# Searching crystals that contain arsenic for a target effective hole mass

The question here is which of the 11 crystals that contain arsenic comes to an effective hole mass of 0.54 mₑ, to within 0.07 mₑ. Calculations are done one candidate at a time, with PBE+D3(BJ) in VASP 6.6.1.

For each candidate, the minimum direct gap is already known from earlier calculations and is given here.

| candidate | minimum direct gap (eV) |
|---|---|
| Sb2AsPS6 (Cm) | 1.471 |
| AlAs (wurtzite) | 1.792 |
| Li2As3 (C2/m) | 0.536 |
| Nb2PbAs2O9 (I4/mmm) | 1.278 |
| Ca4AsI5 (I4/mmm) | 1.914 |
| Si3As2O9 (P6_3/m) | 5.016 |
| AgAsH4O4 (P2/m) | 1.371 |
| AuBiAsBr (R3m) | 0.894 |
| MoAsBr (R3m) | 0.797 |
| Sb3AsTe5S (R3m) | 0.322 |
| Al2SbAs (P-4m2) | 0.707 |

Among crystals that contain arsenic, a larger minimum direct gap has mostly gone with a larger effective hole mass in earlier results. The search used this as a guide.

First candidate: Nb2PbAs2O9, 2.00 mₑ.

With the result too high, the next choice is Sb3AsTe5S, which has a smaller minimum direct gap (0.322 eV). The calculation gives 0.15 mₑ.

Taking the last two results as points on a straight line places the target at a minimum direct gap near 0.524 eV. With 0.536 eV, Li2As3 is the nearest remaining candidate. It gives 0.54 mₑ.

The result lies within the tolerance, which makes this the crystal being looked for.